# Candidates for a given formation energy from crystals of four elements

The goal is to find, among 10 crystals of four elements, a crystal with a formation energy of −3.0954 eV/atom. A deviation of 0.1000 eV/atom is accepted. The formation energy of each candidate is computed separately with PBEsol in Quantum ESPRESSO.

Earlier calculations provide one mean nearest-neighbour distance per candidate. The table lists these values.

| candidate | structure | mean nearest-neighbour distance (Å) |
|---|---|---|
| Zr2SiPbO8 | I-4m2 | 1.88 |
| TiCrAlC | P-3m1 | 2.19 |
| BaSrRu2O6 | Pmma | 2.10 |
| Sr2ScTaO6 | P4/mmm | 2.13 |
| NaTiBrN | R3m | 2.35 |
| La2AlGaO6 | P4/mmm | 2.05 |
| Y2GaInAs4 | P4/mmm | 2.82 |
| HfSiCN | P4/mmm | 2.16 |
| CsTiTlF6 | P3m1 | 2.11 |
| HfTiPb2O6 | R3m | 2.06 |

Among crystals of four elements, a larger mean nearest-neighbour distance mostly goes with a higher formation energy. The search uses this rule to choose the next candidate.

The calculation for Y2GaInAs4 comes first. It yields −0.6801 eV/atom. The result exceeds the target. So we choose NaTiBrN, whose mean nearest-neighbour distance is smaller at 2.35 Å. Its result is −1.1139 eV/atom. The target is lower than this result. A candidate with a smaller mean nearest-neighbour distance is therefore chosen. La2AlGaO6, at 2.05 Å, gives −3.0666 eV/atom. The tolerance is met by this crystal. The search took three runs in total.